Search among films that contain silicon for a crystal with a specified work function

To identify a crystal with a work function of 3.026 eV (tolerance 0.070 eV) among 14 films that contain silicon, r2SCAN calculations were run in the unnamed plane-wave code for one candidate at a time. Earlier calculations had given the mean nearest-neighbour distance of every candidate. These values are collected in the following table.

```
candidate         crystal structure                     film  mean nearest-neighbour distance (Å)
BaSi2(10-11)                 P6/mmm                   17.3 Å                                2.705
ZrTiSi2Ge2(100)                  C2                    6.6 Å                                2.592
MgSi(010)                       P-1                   17.3 Å                                2.562
ZrHfTi2Si4(100)                   –  10 Å, Hf at the surface                                2.551
YIr2Si2(100)                 I4/mmm                   10.0 Å                                2.492
TiRu2Si(110)                Heusler                   18.9 Å                                2.551
Sc2Pt3Si2(010)                 Pbam                    8.7 Å                                2.537
Ti2Ta3NbSi6(100)                  –  10 Å, Nb at the surface                                2.572
Si3SnC2(11-20)                 P3m1                    3.5 Å                                1.900
NbSiAs(100)                  P4/nmm                    8.7 Å                                2.574
AlPd16Si(001)                     –   8 Å, Si at the surface                                2.538
NiPdSi2(010)                 Pmc2_1                   11.9 Å                                2.326
MgGa2SiN4(100)                I-42m                    4.5 Å                                1.805
Ti5Al2Si3(010)                    –   9 Å, Al at the surface                                2.495
```

Candidates were selected using the trend found earlier for films that contain silicon: a larger mean nearest-neighbour distance mostly came with a smaller work function.

The search began with Ti5Al2Si3(010), which gave 4.260 eV. As the last result was too high, the search moved to a larger mean nearest-neighbour distance and took BaSi2(10-11) (2.705 Å), giving 3.072 eV. This matched the target of 3.026 eV within the tolerance, so this crystal was the one being looked for.